This section determines which strain along [1-100] under uniaxial stress brings the uniaxial stress of WSe2 (P6_3/mmc) to 1.36 GPa within 0.30 GPa, using vdW-DF-cx in SIESTA. Calculations are available only at -1.6, -0.8, +0.8 and +1.6 %.

The initial run is made at -1.6 % and gives -3.14 GPa. It is known that more stretching needs more tensile stress. Given a result that is too low, the search continued with -0.8 %, which gave -1.47 GPa. From a linear estimate through the last two points, the target lies at about +0.56 %. The next run therefore uses +0.8 % and gives 1.40 GPa. This meets the target 1.36 GPa within the tolerance, and no further run is needed.